# Finding the biaxial strain in the (001) plane that gives Fe2MoB4 (Immm) the wanted mean nearest-neighbour distance

Goal: find the biaxial strain in the (001) plane at which Fe2MoB4 (Immm) has a mean nearest-neighbour distance of 1.934 Å, give or take 0.001 Å. Method: PBEsol in VASP 6.6.1. Calculations were possible at -2, -1, 0, +1 and +2 %, and at no other settings.

Starting point 0 %, result 1.931 Å. Stretching a crystal usually moves its atoms apart. Given that the value is too low, +1 % is the sensible next setting, and it gives 1.934 Å. That meets the target of 1.934 Å within the tolerance. The search is finished.